## Debye temperature across a set of crystals that contain aluminium

The aim is to find, among 10 crystals that contain aluminium, one with a Debye temperature of 283 K within 10 K. Candidates are calculated one after the other with PET-OMat-S in UPET. Each candidate's mean atomic mass is known beforehand and is given here.

```
candidate    structure  mean atomic mass (u)
AlBAsN            Pmm2                    32
Al2GaSb2As          Pm                    74
AlGaInN3          P2_1                    42
Al4Ir2Ru2Mo       P3m1                    88
Al6AsP5             Cm                    33
Ti2Al2Cu           R3m                    43
AlCuPt            P3m1                    95
Al5RhW2         P4/mmm                    76
Sc2AlInN4         C2/m                    36
AlGaInAs3           Cc                    73
```

Since earlier results for crystals that contain aluminium mostly pair a higher mean atomic mass with a lower Debye temperature, the candidates are chosen accordingly.

The search begins with AlBAsN. Its Debye temperature is 492 K. This lies above the target. With its higher mean atomic mass of 74 u, Al2GaSb2As is calculated next and gives 289 K. This crystal satisfies the tolerance and is the one looked for, and the search concludes after two runs.